At what biaxial strain in the (100) plane does ZrTiPd2Si4 (Pm) reach a volume per atom of 15.17 Å³, to within 0.03 Å³? Calculations with PBEsol in GPAW answer this. The runs are restricted to -2, -1, 0, +1 and +2 %. No other settings can be used.

Starting at +2 %, the result is 15.69 Å³.

As stretching a crystal usually gives it more volume, and the result so far is too high, 0 % is tried next. It yields 15.44 Å³.

On a straight line through the two most recent points, the target would be met at about −2.2 %. The closest available setting, −2 %, gives 15.18 Å³.

That is close enough to the target of 15.17 Å³, and the search stops after three runs.